The search covers 9 crystals of 5 elements, and ends when a candidate with a formation energy of −2.7478 eV/atom, within 0.0900 eV/atom, is found. Each r2SCAN calculation is done in VASP 6.6.1. For reference, the table below lists the mean nearest-neighbour distance of every candidate from previous calculations.

```
candidate,structure,mean nearest-neighbour distance (Å)
TiSn3TeSe3S4,Cm,2.579
CaZrHfPbO6,R3m,2.103
MgZn2Si2GeP6,Cm,2.268
AlGa4InAs5P,Cm,2.438
ZrHf2TiC2N2,P4/mmm,2.196
Mg5PbTeSe4S,Cm,2.592
Y6Sc4GaInN12,C2/m,2.270
Mg2ZnCd2Hg3Te8,Cm,2.768
CsSrNbWO6,F-43m,2.176
```

Among crystals of 5 elements, a larger mean nearest-neighbour distance has mostly gone with a higher formation energy in earlier results. The search uses this to pick the next candidate.

The first calculation, for Y6Sc4GaInN12, gives a formation energy of −1.6579 eV/atom.

The result exceeds the target, so a crystal with a smaller mean nearest-neighbour distance is needed. CaZrHfPbO6, with 2.103 Å, gives −3.1812 eV/atom.

A linear estimate from the last two results points to a mean nearest-neighbour distance of roughly 2.151 Å. The closest remaining candidate is CsSrNbWO6, at 2.176 Å, which gives −2.6019 eV/atom.

Search closed after three runs. On the evidence gathered, the wanted mean nearest-neighbour distance should lie between 2.103 Å and 2.176 Å. None of the candidates not yet calculated falls in that window. Of those calculated, CsSrNbWO6 came nearest, at −2.6019 eV/atom.